Among 10 crystals of space group P-6m2, I searched for one whose elastic constant C11 equals 164.4 GPa to within 20.0 GPa, using PBE calculations in Quantum ESPRESSO, one candidate at a time. For reference, the candidates and their mean nearest-neighbour distance, known from earlier calculations, are:

```json
[
  {"candidate": "Nb2MoCN2", "mean nearest-neighbour distance (Å)": 2.20},
  {"candidate": "SiGe", "mean nearest-neighbour distance (Å)": 2.41},
  {"candidate": "Nb2CO", "mean nearest-neighbour distance (Å)": 2.25},
  {"candidate": "Nb3CN2", "mean nearest-neighbour distance (Å)": 2.23},
  {"candidate": "ZrHfN2", "mean nearest-neighbour distance (Å)": 2.28},
  {"candidate": "RbPb2PBr2", "mean nearest-neighbour distance (Å)": 3.19},
  {"candidate": "KPb2PCl2", "mean nearest-neighbour distance (Å)": 3.05},
  {"candidate": "YAlN2", "mean nearest-neighbour distance (Å)": 2.17},
  {"candidate": "Cs3BrCl2", "mean nearest-neighbour distance (Å)": 3.57},
  {"candidate": "La2Se2S", "mean nearest-neighbour distance (Å)": 2.93}
]
```

To choose among the candidates, I relied on earlier results for crystals of space group P-6m2: in these, the elastic constant C11 is mostly lower where the mean nearest-neighbour distance is larger.

The elastic constant C11 of Cs3BrCl2, the first candidate, is 16.0 GPa. The value is below the target. Moving to a smaller mean nearest-neighbour distance, I calculated RbPb2PBr2, whose mean nearest-neighbour distance is 3.19 Å, and found 38.9 GPa. Because this is too low, I picked La2Se2S next, with a smaller mean nearest-neighbour distance (2.93 Å). The calculation yields 72.9 GPa. Drawing a straight line through the two most recent results gives a mean nearest-neighbour distance of roughly 2.23 Å. I therefore calculated Nb3CN2 (2.23 Å), the nearest candidate left, and obtained 528.6 GPa. Because this is too high, I picked SiGe next, with a larger mean nearest-neighbour distance (2.41 Å). The calculation yields 157.9 GPa. With this result, the crystal meets the target value 164.4 GPa, and no further candidates were needed.